## ZnPbTe2 (I4/mcm): finding the pressure that gives a chosen mean nearest-neighbour distance

This section determines the pressure at which ZnPbTe2 (I4/mcm) attains a mean nearest-neighbour distance of 2.87 Å, with a tolerance of 0.01 Å. All runs use PBE in Quantum ESPRESSO 7.5. The available runs are limited to 0, 2, 4 and 8 GPa.

At 0 GPa, the calculation yields 2.90 Å.

At this stage the value is too high. Because pressure usually brings the atoms closer together, the search moves to 2 GPa. The result is 2.88 Å. The tolerance is satisfied. The search therefore ends.